## The band gap of crystals that contain zirconium and the choice of a suitable crystal

Using SCAN in GPAW, the band gap is calculated for one candidate after another, in order to find which of 16 crystals that contain zirconium reaches 0.96 eV within 0.10 eV. All calculations use crystal structures that had previously been relaxed with PBE+D3(BJ). For each candidate, the already known mean atomic mass is listed below.

| candidate | mean atomic mass (u) |
|---|---|
| ZrMo2S6 (Cm) | 52.83 |
| ZrSeS (P3m1) | 67.42 |
| ZrReS4 (P-6m2) | 67.61 |
| ZrHfS4 (P2/m) | 66.33 |
| ZrMoTeO8 (P3m1) | 40.25 |
| ZrSe2 (Pca2_1) | 83.06 |
| ZrSnO4 (P-3m1) | 45.66 |
| ZrHf2Te2Se4 (C2/m) | 113.25 |
| ZrSe2 (P2_1/c) | 83.06 |
| ZrSe2 (P6_3/mmc) | 83.06 |
| Zr2TeSe2S (Pm) | 83.34 |
| ZrMoS4 (P-6m2) | 52.57 |
| ZrSe2 (P4_2/nmc) | 83.06 |
| ZrMo2O8 (P-3m1) | 37.37 |
| Zr2Se3S (P-3m1) | 75.24 |
| CeZrS2O2 (R3m) | 54.58 |

The choice is guided by earlier results for crystals that contain zirconium: where the mean atomic mass is higher, the band gap mostly takes a smaller value. The first candidate is ZrMo2O8, whose band gap comes out as 3.50 eV. Since the value is too high, a candidate with a higher mean atomic mass is chosen, namely ZrSe2 (Pca2_1) (83.06 u). The calculation gives 0.85 eV. As the value falls short of the target, the next candidate should have a lower mean atomic mass. This is Zr2Se3S, at 75.24 u, which gives 0.45 eV. The result for Zr2Se3S moved away from the target, contrary to the rule of thumb. The mean atomic mass is therefore not all that determines the result. The search continues. Since the value is too low, a candidate with a lower mean atomic mass is chosen, namely ZrSeS (67.42 u). The calculation gives 0.75 eV. The last two results, joined by a straight line, point to a mean atomic mass of about 61.95 u. The nearest candidate left is ZrHfS4 (66.33 u), which gives 1.00 eV. The search is thus complete: this crystal meets the requirement within the tolerance.